**Searching crystals of space group Amm2 for a target effective hole mass**

The aim is to find, among 9 crystals of space group Amm2, one with an effective hole mass of 0.27 mₑ (tolerance 0.05 mₑ). Each candidate is calculated in turn with PBE in Quantum ESPRESSO. Each candidate's band gap, from earlier calculations:

\begin{tabular}{lr}
\hline
candidate & band gap (eV) \\
\hline
MgCd3Se4 & 0.9 \\
Al4SbP3 & 0.5 \\
KScHf2O6 & 3.4 \\
BaCaTi2O6 & 2.3 \\
ScNbGe2O6 & 3.0 \\
RbLaZrHfO6 & 3.2 \\
TiGeO3 & 2.1 \\
ScNbPb2O6 & 2.9 \\
ScNbSn2O6 & 2.4 \\
\hline
\end{tabular}

The choice is guided by earlier results for crystals of space group Amm2: where the band gap is larger, the effective hole mass is mostly larger. For TiGeO3, the first candidate, the result is 0.78 mₑ. Above the target, hence MgCd3Se4 next, whose band gap of 0.9 eV is smaller. Result: 0.25 mₑ. This lies close enough to the target of 0.27 mₑ, which makes this crystal the answer.